# A hunt through crystals that contain germanium for a target density

Out of 16 crystals that contain germanium, which one comes to a density of 6.45 g/cm³, within 0.20 g/cm³? We check the candidates one after another with PET-MAD-S 1.6 in UPET 0.3.1.

To guide the search, the mean atomic mass of each candidate is listed below:

```
candidate            mean atomic mass (u)
Nb3GeSnC3 (Pm)                         63
ZrTiGe (Cmcm)                          71
HgGeTeS (P4/mmm)                      108
ZnCu2GeS4 (I-42m)                      49
PtGe3TeSe3 (P4/mmm)                    97
TiNbSiGe (Pmmm)                        60
SiGe2Sn (Cm)                           73
Si7Ge3Sn3C (Cm)                        56
HfTiGe2 (Pmma)                         93
Li4La4Si5Ge (Cm)                       57
Si3Ge4Sn2C (Cm)                        62
NbW3Si3Ge (Pmm2)                      100
HfNb3Si3Ge (Pm)                        77
Si2Ge9C5 (Pm)                          48
Ge7SnPb4 (Cm)                         121
TaSi3Ge3C (Cm)                         62
```

The choice is guided by a pattern seen earlier in crystals that contain germanium. Those whose mean atomic mass is higher mostly have a higher density.

The first candidate is Li4La4Si5Ge, with a density of 4.45 g/cm³.

That falls short of the target, which points to a higher mean atomic mass. The choice is HfNb3Si3Ge, with a mean atomic mass of 77 u, and it comes out at 8.01 g/cm³.

The linear estimate from the last two results is a mean atomic mass of about 68 u. That makes ZrTiGe, with 71 u, the nearest remaining match, and it gives 6.35 g/cm³.

This crystal fits the target of 6.45 g/cm³, and the search ends here.